Looking through crystals that contain silicon for the right minimum direct gap

To find which of 10 crystals that contain silicon has a minimum direct gap within 0.20 eV of 2.02 eV, I calculated the candidates in turn with MS2, using VASP. Before these calculations I had relaxed the crystal structures with PBEsol. Here are the candidates with their mean atomic mass, which I had beforehand:

| candidate | structure | mean atomic mass (u) |
|---|---|---|
| HfSiO4 | Cmmm | 45.1 |
| Si3GeC2 | Cc | 30.2 |
| SiGeO4 | Imm2 | 27.5 |
| SiO2 | rutile | 20.0 |
| SiO2 | P4_32_12 | 20.0 |
| Si3Ge2C3 | Fmm2 | 33.2 |
| TiSi2O6 | C2 | 22.2 |
| MgAg2SiTe4 | I-4 | 97.3 |
| ScGaSi2O7 | C2 | 25.7 |
| BaAlSiH | P3m1 | 48.4 |

Among crystals that contain silicon, a higher mean atomic mass has mostly gone with a smaller minimum direct gap in earlier results. I let that steer which candidate to try.

The first crystal I calculated was SiGeO4, which gave 4.57 eV.

Too high. Next I took BaAlSiH, whose mean atomic mass is higher (48.4 u), and got 1.41 eV.

The last two points, on a straight line, suggest a mean atomic mass of about 44.4 u. Among those left, HfSiO4 is nearest with 45.1 u. It came out at 2.13 eV.

That makes this the crystal I was after, matching 2.02 eV closely enough.